For ScGaSi2O7 (C2), the aim is a lattice parameter a of 6.26 Å, within 0.01 Å, and the pressure needed for it is sought through calculations with PET-OMAD-S in UPET 0.3.1. Runs could be performed at 0, 5, 10 and 15 GPa and at no other settings.

To begin with, a run at 0 GPa gives 6.34 Å. Here the value was too high, and pressure usually shortens the lattice parameters. The next setting chosen on that basis was 5 GPa, giving 6.29 Å.

The last two runs, joined by a straight line, point to about 8.0 GPa. The closest available setting, 10 GPa, gives 6.26 Å. The result falls within the tolerance, which concluded the search.